Search among 13 crystals of space group Immm for a maximum zone-centre phonon frequency without LO shift of 539.49 cm⁻¹, within 30.00 cm⁻¹. Method: MACE-MPA-0 in MACE, one candidate per run.

Previously calculated mean nearest-neighbour distances of the candidates are as follows.

| candidate | mean nearest-neighbour distance (Å) |
|---|---|
| LuY2N3 | 2.41 |
| Zr2HfS6 | 2.69 |
| Ga3RuC4 | 1.82 |
| YSc2N3 | 2.28 |
| Zr2MoN3 | 2.25 |
| Si3GeO8 | 1.79 |
| Ir3SiO8 | 1.88 |
| HfTi2CN2 | 2.18 |
| Ge5SeS4 | 2.72 |
| ZrV2N3 | 2.05 |
| TaNb2P3 | 2.46 |
| In3Pd | 2.85 |
| ReB4 | 1.89 |

Among crystals of space group Immm, a larger mean nearest-neighbour distance mostly goes with a lower maximum zone-centre phonon frequency without LO shift, according to earlier results. The search uses this.

The search begins with Zr2HfS6, which gives 265.36 cm⁻¹. The value is too low. YSc2N3, with a smaller mean nearest-neighbour distance of 2.28 Å, comes next and gives 540.70 cm⁻¹. YSc2N3 meets the target of 539.49 cm⁻¹ with 540.70 cm⁻¹, after two runs.